The aim is to find the shear strain between [010] and [100] at which the minimum direct gap of Ag2IBr (C2/m) comes to 1.718 eV, within 0.004 eV, using GFN1-xTB calculations in tblite 0.8.0. The accessible settings are limited to 0, +1.2, +2.4 and +3.6 %, and no intermediate values can be run.

The first run, at 0 %, gives 1.741 eV.
With the first run at the end of the available range and its result too high, all remaining candidates lie on one side. +2.4 % is tried next and gives 1.688 eV.
The last two runs, joined by a straight line, put the target near +1.0 %. +1.2 % is the closest available setting and gives 1.720 eV.
The search is complete, since this value is within the tolerance.